This study seeks the strain along [0001] under uniaxial stress that brings the volume per atom of GaAlAs2 (R3m) to 23.16 Å³, within 0.03 Å³, by means of PET-OMAD-S calculations with UPET 0.3.1. Calculations could be carried out only at 0, +1.2, +2.4 and +3.6 %.

The search starts at 0 % and returns 22.83 Å³. The current value is too low. As stretching a crystal usually gives it more volume, the appropriate next setting is +2.4 %, for which the calculation returned 23.16 Å³. This meets the target: at +2.4 %, the value is 23.16 Å³, after two runs in total.